**A search among crystals that contain cobalt for a prescribed density**

For 9 crystals that contain cobalt, the density is computed candidate by candidate with PBEsol in the unnamed plane-wave code until one reaches 13.178 g/cm³ within 0.300 g/cm³.

Known values of mean atomic mass for all candidates are as follows.

| candidate | structure | mean atomic mass (u) |
|---|---|---|
| Mg2CdCo3O6 | R3 | 36.15 |
| Co4N | Pm-3m | 49.95 |
| Ti2Co3Pt2Ir | C2/m | 106.86 |
| Co3Au3Sb2 | P4mm | 126.40 |
| CoNiMoSi6 | Imm2 | 42.45 |
| Co2CuAg3Sn2 | P-4m2 | 92.81 |
| MnCo5Ni2 | I4/mmm | 58.37 |
| MnCoB | Fmmm | 41.56 |
| FeCoPt6 | I4/mmm | 160.66 |

Earlier results for crystals that contain cobalt show that a higher mean atomic mass mostly accompanies a higher density. This trend guides the choice of candidates. The first candidate, MnCo5Ni2, gives a density of 9.214 g/cm³. The last value lies below the target. Moving to a higher mean atomic mass, Co2CuAg3Sn2 (92.81 u) is calculated, and 10.088 g/cm³ is obtained. The result is too low. Next is a crystal with a higher mean atomic mass: Co3Au3Sb2, with 126.40 u. It gives 13.366 g/cm³. As this result lies within tolerance of the target value, this crystal is the one sought.